### A target band gap among crystals of space group R-3

Which of 13 crystals of space group R-3 has a band gap of 3.629 eV, within 0.200 eV? We calculate the band gap for one candidate at a time, with WC in FLEUR. r2SCAN provides the relaxed structures. The calculations here start from them.

The mean atomic mass of every candidate is already known. The table lists it.

```
candidate  mean atomic mass (u)
LiSbO3                       35
KNbO3                        36
La3Ir2                      160
La3Ni2                      107
HfZnO3                       58
ZnSnO3                       46
Zr3CN                        60
RbPF6                        29
CdPbO3                       74
SrTiO3                       37
PdPt3Se8                    110
NaNbO3                       33
LiNbO3                       30
```

We draw on earlier results for crystals of space group R-3. In these, a higher mean atomic mass mostly means a smaller band gap. That steers the choice.

First we calculate ZnSnO3. We get 1.507 eV. We need a higher value, so we move to a lower mean atomic mass. RbPF6 has 29 u and gives 7.653 eV. The last two results give a linear estimate: a mean atomic mass of about 40 u. We take SrTiO3, at 37 u, as the nearest remaining candidate. It gives 3.686 eV. SrTiO3 gives 3.686 eV, which meets the target of 3.629 eV. We stop after three runs.